Selecting a crystal from films that contain silicon by its ionisation energy

Goal: one of 9 films that contain silicon with an ionisation energy of 8.556 eV, within 0.200 eV. Candidates are calculated singly with PW91 in SIESTA. The geometries come from a prior relaxation carried out with PBEsol. The band gap of each candidate is known from earlier calculations and is listed below.

\begin{tabular}{lrrr}
\hline
candidate & crystal structure & film & band gap (eV) \\
\hline
SiGe(100) & I-4m2 & 3.9 Å, H-capped & 2.05 \\
LaTaSi2O8(100) & I-4m2 & 10.3 Å & 2.99 \\
SiGeO4(001) & P2\_1 & 21.1 Å & 2.66 \\
SiO2(0001) & P3\_221 & 9.1 Å & 3.81 \\
ScAlSi2O7(001) & – & 9 Å, Sc at the surface & 2.72 \\
TiSiC2(11-20) & P6\_3mc & 8.1 Å & 0.60 \\
Si3C(100) & Pmn2\_1 & 10.0 Å & 0.49 \\
In2Si2O7(110) & C2/m & 5.2 Å & 2.06 \\
Si2N2O(010) & Cmc2\_1 & 8.3 Å & 3.04 \\
\hline
\end{tabular}

I choose the next candidate using a trend seen earlier for films that contain silicon: where the band gap is larger, the ionisation energy is mostly higher as well.

My first run is for In2Si2O7(110), and the result is 7.244 eV. Since this falls short, the next candidate should have a larger band gap. I choose ScAlSi2O7(001), at 2.72 eV, and get 3.101 eV. The result for ScAlSi2O7(001) moved away from the target, against the rule of thumb, so the band gap is not all that counts. I continue the search. Since the value is too low, the search moves to a larger band gap. The next candidate is SiO2(0001), with 3.81 eV. It gives 8.447 eV. This is the crystal I was looking for, so the search ends here.